Among 13 crystals of three elements, a crystal with an electronic permittivity of 6.8 ± 0.7 is sought. Candidates are calculated one by one with AK13 in VASP 6.6.1. Lattice parameters and atomic positions come from an earlier relaxation with r2SCAN.

Table: minimum direct gap of the candidates, from earlier calculations.

```
candidate,structure,minimum direct gap (eV)
NbRuP,half-Heusler,1.710
NbRuAs,half-Heusler,1.756
ScPO4,Cmmm,2.200
ScSbO4,Cmmm,2.591
CsBe4P3,P4/mmm,1.351
Ca2CdO3,P-3m1,3.860
ScNbO4,P2/c,3.813
TiIrSb,half-Heusler,1.863
Al2TeSe4,I4/m,2.361
ZrIrSb,half-Heusler,2.022
Ca2MgO3,P-3m1,5.835
CdSnO3,R-3,2.463
CdSiO3,R-3,3.669
```

Trend for crystals of three elements from earlier results: larger minimum direct gap, mostly lower electronic permittivity. The search follows this trend.

Starting with CdSnO3 gives 3.9. The value is below the target. The next candidate, TiIrSb, has a smaller minimum direct gap (1.863 eV) and gives 16.8. Linear estimate from the last two points: target at a minimum direct gap of about 2.328 eV. Closest remaining candidate: Al2TeSe4, at 2.361 eV. Result: 6.7. With a deviation from 6.8 inside the tolerance, this crystal is the one sought.